We searched 14 crystals of space group Cm for a crystal whose band gap equals 2.6 eV to within 0.2 eV, calculating one candidate at a time with WC in GPAW. Before the properties were calculated, each structure had been relaxed at the r2SCAN level. For all candidates, the mean atomic mass had been determined previously. The values are listed below.

```
candidate    mean atomic mass (u)
TaNbN2                         75
Ge2Sb2S5                       61
Si10GePb                       47
Tl3AsSe2S                     125
ZrCu                           77
Al2SiGeO7                      24
V4GeSn3                        79
Al6As5P                        47
SiGe2C                         46
Y3ScZrHfO10                    46
Ga3AlN4                        37
Zn3CdTeSeS2                    72
Si3Ge2Sn3C4                    53
HfAlGaMoO8                     42
```

Candidates were selected using the trend found earlier for crystals of space group Cm: a higher mean atomic mass mostly came with a smaller band gap. The search began with Si10GePb, which gave 0.0 eV. The next candidate, Al2SiGeO7, was chosen for its lower mean atomic mass of 24 u, because the previous value was too low. It gave 3.8 eV. According to a linear estimate, the target corresponded to a mean atomic mass of about 31 u. The next candidate was Ga3AlN4 (37 u), which gave 2.5 eV. This matched the target of 2.6 eV within the tolerance, so this crystal was the one being looked for.